### Finding the biaxial strain in the (111) plane that gives Ba2YNbO6 (Fm-3m) its desired volume per atom

At which biaxial strain in the (111) plane does the volume per atom of Ba2YNbO6 (Fm-3m) reach 15.97 Å³, within 0.04 Å³? Calculations with LAK in VASP are used to answer this question. Calculations are available only at the following settings: -2, -1, 0, +1 and +2 %.

The search begins at -2 %, where the result is 15.33 Å³.

It is well established that stretching a crystal usually gives it more volume. As the current result was too low, the setting -1 % was the sensible next choice, and it returned 15.51 Å³.

A straight line through the last two runs reaches the target at about +1.6 %. The nearest available setting is +2 %, which gives 16.09 Å³.

The two latest results, joined by a straight line, suggest about +1.4 %. At +1 %, the closest available value, the calculation gives 15.89 Å³.

The search ended without a match. The target of 15.97 Å³ falls between the results for the adjacent settings +1 % and +2 %, but both miss it by more than the tolerance allows. The nearest result came from +1 %, with 15.89 Å³. Interpolating linearly between the two suggests the target would be reached at about +1.4 %.